For 9 crystals that contain antimony I look for a minimum direct gap of 2.215 eV, allowing 0.070 eV. The minimum direct gap is calculated in VASP with HSE06, one candidate after another. Before these calculations I relaxed the crystal structures with a different method, PBEsol.

Known beforehand is the mean atomic mass of each candidate. It is listed here.

\begin{tabular}{lr}
\hline
candidate & mean atomic mass (u) \\
\hline
GaSbN2 (P3m1) & 55 \\
Al2BSbP2 (P3m1) & 41 \\
Li2CuSb (F-43m) & 50 \\
Al3Sb2P (Cmc2\_1) & 59 \\
Ga2InSb3 (P3m1) & 103 \\
RbCdSb (P4/nmm) & 107 \\
Al2In4Sb3As3 (P3m1) & 92 \\
GaBSb2 (P-4m2) & 81 \\
InCdSbS (R3m) & 95 \\
\hline
\end{tabular}

The choice is guided by a trend seen earlier for crystals that contain antimony. Where the mean atomic mass is higher, the minimum direct gap is mostly smaller. Beginning with InCdSbS, I get 0.273 eV. That is too low, so I turn to a crystal with a lower mean atomic mass: Al2BSbP2, whose mean atomic mass is 41 u. It gives 2.235 eV. The search is complete after two runs, since this is the crystal sought.